Finding the share of Si replaced by Sn at which SiGe (zinc blende) reaches a target volume per atom

Calculations with r2SCAN in the unnamed plane-wave code are used to find the share of Si replaced by Sn at which the volume per atom of SiGe (zinc blende) equals 22.9 Å³ to within 0.4 Å³. Only the settings 0, 25, 50, 75 and 100 % were available for the runs.

With 50 % as the first setting, the result is 24.8 Å³. This is too high, and a single run does not show which way to go, so a second run is made at 25 %. It gives 23.0 Å³. Here the tolerance is met, and the search stops after two runs in total.